Among 13 films that contain niobium, the workflow searches for one with a work function of 4.231 eV within 0.050 eV. The work function is obtained from PBE calculations in GPAW, one candidate at a time.

The table below lists the mean nearest-neighbour distance of each candidate, taken from earlier calculations.

\begin{tabular}{lrrr}
\hline
candidate & crystal structure & film & mean nearest-neighbour distance (Å) \\
\hline
Nb3AsP2(010) & Imm2 & 15.2 Å & 2.515 \\
TaNb2C3(001) & I4/mmm & 20.2 Å & 2.196 \\
NbPS(001) & Immm & 12.0 Å & 2.464 \\
TaNbSi(11-20) & P3m1 & 6.7 Å & 2.510 \\
NbN(10-10) & NiAs type & 7.7 Å & 2.152 \\
Ta2NbC3(110) & I4/mmm & 9.0 Å & 2.140 \\
TiTaNbC3(010) & Imm2 & 4.4 Å & 2.139 \\
Nb3Ga2(100) & P4/mbm & 3.5 Å & 2.713 \\
NbC(10-10) & P6\_3/mmc & 6.4 Å & 2.095 \\
TaNbGa6(110) & Cmme & 9.2 Å & 2.655 \\
NbVC2(10-10) & R-3m & 3.6 Å & 2.036 \\
Ta3NbC4(110) & P4/mmm & 6.7 Å & 2.165 \\
NbSiC2(11-20) & R3m & 9.6 Å & 1.919 \\
\hline
\end{tabular}

Among films that contain niobium, a larger mean nearest-neighbour distance has mostly gone with a larger work function in earlier results. This trend guides the choice of candidates.

1. The first crystal to be calculated is NbSiC2(11-20), and the result is 3.939 eV.
2. To bring the value up, the next candidate should have a larger mean nearest-neighbour distance. The choice is NbC(10-10), at 2.095 Å, which gives 3.890 eV.
3. Contrary to the rule of thumb, NbC(10-10) lies further from the target than the previous candidate. This shows that the mean nearest-neighbour distance is not the only factor, and the search goes on. Since the value is too low, a candidate with a larger mean nearest-neighbour distance is chosen next. This is TaNb2C3(001), whose mean nearest-neighbour distance is 2.196 Å, and its result is 3.605 eV.
4. The calculation for TaNb2C3(001) did not follow the rule of thumb and moved away from the target. This means the mean nearest-neighbour distance does not account for everything, and further candidates are tried. Because the value is too low, the search turns to TaNbSi(11-20), which has a larger mean nearest-neighbour distance (2.510 Å). The calculation gives 3.942 eV.
5. The result is below the target. The search therefore moves to a crystal with a larger mean nearest-neighbour distance, TaNbGa6(110) (2.655 Å), which gives 4.254 eV.

This value matches 4.231 eV within the tolerance, so this crystal is the one that was looked for.